Using r2SCAN in VASP 6.6.1, we search for the pressure that gives PbS (CsCl type) a lattice parameter a of 3.5559 Å, within 0.0090 Å. Only the settings 0, 1.5, 3 and 6 GPa were available for the calculations.

The first run, at 0 GPa, gives 3.6371 Å. The value so far is too high. Since pressure usually shortens the lattice parameters, the next setting should lie on the side that corrects this, so we try 3 GPa, which gives 3.5829 Å. The direction was right, the step too small. At 6 GPa, further on, the result is 3.5383 Å. The search ends without a match. The target of 3.5559 Å falls between the results for the neighbouring settings 3 GPa and 6 GPa, but both miss it by more than the tolerance. Of the two, 6 GPa comes closest with 3.5383 Å, and a straight line between them meets the target at about 4.8 GPa.